Using Quantum ESPRESSO 7.5 with PBEsol, we search for the thickness of a film with (110) faces at which the band gap of MgSiN2 (I-42d) equals 2.51 eV within 0.03 eV. The set of available settings is limited to 4.9, 6.5, 8.2 and 9.8 Å.

We start at 6.5 Å, which gives 2.36 eV.

That value is too low, but a single run does not show in which direction to move. A second run at 8.2 Å gives 2.53 eV. That is within the tolerance, so the search finishes after two runs.